Which biaxial strain in the (100) plane gives NiPd2PtSi2 (P-4m2) a density of 9.92 g/cm³, within 0.01 g/cm³? Runs with PBEsol in Quantum ESPRESSO 7.5 settle it. Runs are possible only at the following settings: -1.5, -0.75, 0, +0.75 and +1.5 %.

A run at −0.75 % yields 10.09 g/cm³. The current value is too high. It is known that stretching a crystal usually lowers its density. This points to +0.75 %, and the run there gives 9.97 g/cm³.

The last two results, joined by a straight line, hit the target at about +1.38 %. A run at +1.5 %, the nearest setting, gives 9.92 g/cm³. The result lies within the tolerance, so no further run is needed.